The strain along [1-100] under uniaxial stress at which PdBi (NiAs type) reaches a chosen Fermi velocity

Using PBEsol as run in GPAW, calculations are performed for PdBi (NiAs type) at several values of the strain along [1-100] under uniaxial stress until its Fermi velocity lies within 0.01 ×10⁵ m/s of 8.42 ×10⁵ m/s. It should be kept in mind that the runs are restricted to the settings 0, +0.8, +1.6 and +2.4 %.

The search begins at 0 %, where the result is 8.58 ×10⁵ m/s. With the first run at an extreme setting and its value too high, all remaining choices lay on one side. Of these, +1.6 % was taken next. Its result was 8.42 ×10⁵ m/s. This is within the tolerance, and the search ends here after two runs.